Among 9 crystals of space group P-3m1, one is wanted with a maximum atomic spin moment of 3.46 μB, give or take 0.09 μB. The maximum atomic spin moment comes from PBEsol calculations in GPAW, run for one candidate at a time. The crystal structures were relaxed with rev-vdW-DF2 before these calculations. Earlier calculations already give the density of states near the Fermi level for every candidate, as listed here.

```
candidate  DOS within 0.2 eV of the Fermi level (states/eV per atom)
CrTe2                                                          0.504
FeCl2                                                          0.761
VPt2Se6                                                        0.404
Zr2VSe6                                                        0.356
VSn2Se6                                                        0.388
Hf2VSe6                                                        0.304
VSnSe2S2                                                       0.282
FeI2                                                           1.458
HfVSe2S2                                                       0.318
```

In earlier results for crystals of space group P-3m1, the ones with a higher density of states near the Fermi level mostly had a larger maximum atomic spin moment as well. This serves as a guide for the search.

Starting with VPt2Se6, the calculation gives 1.43 μB. That is below the target. Next comes FeCl2, with a higher density of states near the Fermi level of 0.761 states/eV per atom, and it gives 3.42 μB. This crystal is within the tolerance, and the search is complete.